## Target minimum direct gap among crystals of four elements

Candidates are taken from 9 crystals of four elements and calculated one by one with GPAW 26.7.0 at the PBE0@PBE level, until one has a minimum direct gap within 0.2 eV of 2.1 eV. The calculations use structures previously relaxed with PBE. Mean atomic mass of the candidates, known in advance:

| candidate | structure | mean atomic mass (u) |
|---|---|---|
| NaBiSeS | Pmn2_1 | 85.75 |
| Y2ZrS2N2 | P-6m2 | 51.60 |
| Sr2ZrSnO6 | P4/mmm | 48.12 |
| Cd3HgSeS3 | P3m1 | 89.12 |
| Ca4Al6SO12 | I-43m | 23.75 |
| LaYAl2O6 | I-42m | 37.78 |
| Y4AlGa3N8 | P-4 | 43.99 |
| HfAlN2F | P-6m2 | 50.50 |
| BaBPF10 | P-62m | 28.39 |

Among crystals of four elements, a higher mean atomic mass has mostly gone with a smaller minimum direct gap in earlier results, and the search uses this. HfAlN2F is calculated first. Result: 3.9 eV. The value is too high. Y2ZrS2N2, whose mean atomic mass is higher at 51.60 u, is calculated next and gives 2.8 eV. Since the value is above the target, NaBiSeS is chosen for its higher mean atomic mass (85.75 u). Result: 2.4 eV. Too high. Next candidate with a higher mean atomic mass: Cd3HgSeS3 (89.12 u), result 1.6 eV. Status: no match. Expected mean atomic mass range, from the results so far and the search rule: 85.75 u to 89.12 u. Untried candidates in that range: none. Closest result: NaBiSeS, with 2.4 eV.